Search over strain along [110] under uniaxial stress for a target volume per atom in La2MgO4 (I4/mmm)

For La2MgO4 (I4/mmm) we set out to find the strain along [110] under uniaxial stress at which its volume per atom reaches 13.938 Å³, within 0.008 Å³, by calculation with SevenNet-0 in SevenNet. The set of settings we were able to run comprises 0, +0.8, +1.6 and +2.4 % and nothing else.

A first run at 0 % yielded 13.841 Å³. Since stretching a crystal usually gives it more volume, and the value found so far was too low, the search shifted to +1.6 %, where the result was 13.944 Å³. Since this is within the tolerance, the search was complete.